We searched for the biaxial strain in the (001) plane at which the density of AlGaIn2O6 (Cm) equals 5.48 g/cm³ to within 0.01 g/cm³. All runs used MACE-MPA-0 as implemented in MACE. Only the settings 0, +1, +2 and +3 % can be computed.

At +2 %, the first calculation gave 5.56 g/cm³.

So far the result is too high. It is known that stretching a crystal usually lowers its density. The search therefore moves to +3 %. There the value is 5.48 g/cm³.

This meets the tolerance. In total, the search required two runs.